## Searching crystals of space group R-3m for a wanted transverse speed of sound

We have 13 crystals of space group R-3m. We want one with a transverse speed of sound of 0.6 km/s, give or take 0.1 km/s. Each candidate is calculated in turn with MACE-MPA-0 in MACE 0.3.16. We already know the mean atomic mass of every candidate. It is listed below:

| candidate | mean atomic mass (u) |
|---|---|
| Mg2SeS | 39.9 |
| ZrCrN2 | 42.8 |
| Hf2Al3Rh | 90.1 |
| TlCd3 | 135.4 |
| Y3In2N5 | 56.6 |
| ZrSnH4 | 35.7 |
| Si3Ge3N8 | 29.6 |
| HfNbO4 | 55.9 |
| FePd | 81.1 |
| SrAg4P2 | 83.0 |
| HfNb3O8 | 48.8 |
| ZrHf2Ti2N5 | 61.4 |
| Zn2PdPtO4 | 62.0 |

The trend holds within crystals of space group R-3m. Earlier results link a higher mean atomic mass to a lower transverse speed of sound in most cases. So the mean atomic mass guides the choice. First candidate: ZrHf2Ti2N5, with a transverse speed of sound of 3.8 km/s. Above the target, so we move to a higher mean atomic mass. TlCd3 (135.4 u) yields 0.6 km/s. That crystal meets the target of 0.6 km/s. The search ends after two runs.